Among 9 crystals that contain germanium, we look for a minimum direct gap of 0.512 eV within 0.100 eV, computing each candidate with RPBE in SIESTA. We first relax all structures with PBEsol and then run the calculations on them. Each candidate comes with a known mean atomic mass, as listed here:

| candidate | structure | mean atomic mass (u) |
|---|---|---|
| ZrHf2GeO8 | Pmm2 | 54 |
| Si11Ge | Cm | 32 |
| SiGe9 | Imm2 | 68 |
| Sc2ZnGeO6 | P-6m2 | 32 |
| Si3GeO8 | C2 | 24 |
| Si4GeSnO12 | C2 | 28 |
| HfSi4GeN8 | Pm | 34 |
| Zr2HfGeO8 | P2/m | 47 |
| MgZnGeSnO6 | R3 | 38 |

Among crystals that contain germanium, a higher mean atomic mass has mostly gone together with a smaller minimum direct gap in earlier results, and the search makes use of this.

Candidate one is Si4GeSnO12, which yields 3.934 eV.

To lower the result, we pick ZrHf2GeO8, whose mean atomic mass is higher at 54 u. The calculation gives 1.201 eV.

This is too high, so we take a crystal with a higher mean atomic mass next: SiGe9, whose mean atomic mass is 68 u. It gives 0.451 eV.

With its value inside the tolerance around the target of 0.512 eV, this crystal completes the search after three runs.